LaScO3 (C2/m): biaxial strain in the (100) plane for a specified volume per atom

For LaScO3 (C2/m), the biaxial strain in the (100) plane giving a volume per atom of 15.870 Å³, within 0.010 Å³, is located through PBEsol calculations in Quantum ESPRESSO. The answer must come from runs at -1.5, -1, -0.5 and 0 %, since these are the only settings that can be computed.

Run 1 is at 0 %: 15.963 Å³.
The value is too high. Since stretching a crystal usually gives it more volume, the next run uses −1 %, which gives 15.789 Å³.
The last two runs, joined by a straight line, meet the target at roughly −0.53 %. The next run is at −0.5 %: 15.875 Å³.
That meets the target within the tolerance. The search stops here after three runs.